To find which of 12 crystals that contain niobium reaches a transverse speed of sound of 3.3 km/s within 0.1 km/s, the candidates are calculated one after another with MACE at the MACE-MPA-0+D3(BJ) level.

Previous calculations have established the volume per atom for each candidate, and the table that follows gathers these results.

```
candidate             volume per atom (Å³)
TaNbP2 (Imm2)                       15.043
Y2TaNbO8 (C2)                       12.499
NbAu3Te3Se (R3m)                    27.355
Li3NbTe3Se (R3m)                    31.641
NbN (I4_1md)                        10.787
Li4Ta3NbO12 (R3)                    10.606
RbLiNb2O6 (R3)                      16.082
NbAsO4 (P-1)                        13.733
Sc2TaNbO8 (Cm)                      13.915
SrLi2TaNbO7 (P4/mmm)                12.050
CsLiNb2O6 (R3)                      17.643
TaNbSb2 (Imm2)                      20.838
```

Earlier results for crystals that contain niobium point to a common trend: where the volume per atom is larger, the transverse speed of sound is mostly lower. This relation guided the choice of candidates.

Calculated first, NbN has a transverse speed of sound of 4.7 km/s. As the result exceeds the target, the search turns to a crystal with a larger volume per atom, namely TaNbSb2 (20.838 Å³), and obtains 2.8 km/s. A straight line through the last two points indicates a volume per atom of about 18.193 Å³, and CsLiNb2O6, whose volume per atom of 17.643 Å³ is the nearest among the rest, returns 2.3 km/s. The result for CsLiNb2O6 has moved away from the target, contrary to the rule of thumb, so the volume per atom is evidently not all that matters. As the result falls short of the target, the search turns to a crystal with a smaller volume per atom, namely SrLi2TaNbO7 (12.050 Å³), and obtains 3.6 km/s. The linear estimate points to a volume per atom of about 13.341 Å³, and among the crystals still available NbAsO4, at 13.733 Å³, lies closest. It gives 2.9 km/s. Drawing a straight line through the two most recent results places the target at a volume per atom of roughly 12.771 Å³, which leads to Y2TaNbO8 (12.499 Å³) and a result of 3.3 km/s. This value matches the target of 3.3 km/s within the tolerance, so this crystal is the one sought.